At which pressure does the lattice parameter c of TiO2 (I4_1/amd) reach 9.27 Å, within 0.01 Å? I answer this with PBEsol calculations in Quantum ESPRESSO 7.5. I can run calculations only at the following settings: 0, 2.5, 5 and 7.5 GPa.

I start at 5 GPa and obtain 9.36 Å.

The value so far is too high. Since pressure usually shortens the lattice parameters, I moved to 7.5 GPa, which gives 9.27 Å.

It matches the target of 9.27 Å within the tolerance. Search complete.